Among 14 films that contain indium, one with a band gap of 0.882 eV to within 0.060 eV is sought. Candidates are calculated one after another, using PBEsol in VASP 6.6.1. The mean nearest-neighbour distance of each candidate is known from earlier calculations and is listed below.

```
candidate          crystal structure    film  mean nearest-neighbour distance (Å)
In2O3(001)                      C2/c   7.9 Å                                 2.03
ScAl2InN4(110)                  Imma   4.3 Å                                 2.06
ScInAu2(110)                 Heusler   9.5 Å                                 2.86
InAlN2(11-20)                   P3m1   8.3 Å                                 1.92
In2BAs3(11-20)                  P3m1   6.0 Å                                 2.30
AlIn2Sb2As(010)                 Imm2  19.9 Å                                 2.62
Sc4InN5(110)                  I4/mmm   6.8 Å                                 2.19
GaIn2P3(100)                   I-4m2   6.1 Å                                 2.45
In2Pt(110)              antifluorite  11.3 Å                                 2.73
GaIn3As2P2(010)                   Cm  10.4 Å                                 2.47
GaIn4As3P2(11-20)                R3m   4.2 Å                                 2.48
In2AgAsSe2(100)                I-4m2   4.3 Å                                 2.54
In3As2P(100)                    Imm2   4.3 Å                                 2.53
In2Cd(001)                      C2/m   7.6 Å                                 3.19
```

Earlier results for films that contain indium show that those with a larger mean nearest-neighbour distance mostly have a smaller band gap. This guides the choice of candidates. For the first candidate, AlIn2Sb2As(010), the band gap comes out as 0.348 eV. This is below the target, so a crystal with a smaller mean nearest-neighbour distance is taken next: In2BAs3(11-20), with a mean nearest-neighbour distance of 2.30 Å. It gives 0.337 eV. The result for In2BAs3(11-20) moved away from the target, contrary to the rule of thumb, so the mean nearest-neighbour distance alone does not determine the outcome. The search continues. As the result lies below the target, In2O3(001) is chosen next for its smaller mean nearest-neighbour distance of 2.03 Å. It yields 1.403 eV. A straight line through the last two results places the target at a mean nearest-neighbour distance of about 2.16 Å. Of the remaining candidates, Sc4InN5(110) comes closest, at 2.19 Å, and gives 0.924 eV. This lies within the tolerance, which identifies this crystal as the one sought.